# Picking one of the crystals of space group Cm by its maximum zone-centre phonon frequency without LO shift

This search covers 13 crystals of space group Cm. The aim is a maximum zone-centre phonon frequency without LO shift of 278.16 cm⁻¹, within 20.00 cm⁻¹, calculated with PET-OMat-S in UPET, one crystal after another. The table below gives the mean atomic mass, known in advance, for each candidate.

| candidate | mean atomic mass (u) |
|---|---|
| In4Ni5Sn | 87.15 |
| Ta5Nb5Ge6 | 112.82 |
| TiTa3Nb2C3 | 90.28 |
| Mg3Cd3SeS5 | 54.12 |
| Mg3CdO4 | 31.17 |
| Nb3Te5Se | 110.63 |
| Al3NiRu3 | 63.26 |
| CaMg2Al2 | 28.53 |
| Si4Ge3Sn2C3 | 50.31 |
| Zr3Hf3N4 | 86.52 |
| MgHg5S6 | 101.63 |
| CuAu2Sn3 | 135.60 |
| Si2Ge5Sn5 | 84.41 |

For crystals of space group Cm, earlier results link a higher mean atomic mass to a lower maximum zone-centre phonon frequency without LO shift in most cases. That guides which candidate comes next.

The calculation for MgHg5S6, our first pick, gives 316.10 cm⁻¹. Since the value is too high, we try Nb3Te5Se, which has a higher mean atomic mass (110.63 u). Result: 264.48 cm⁻¹. That settles it. This crystal is the one sought, found after two runs.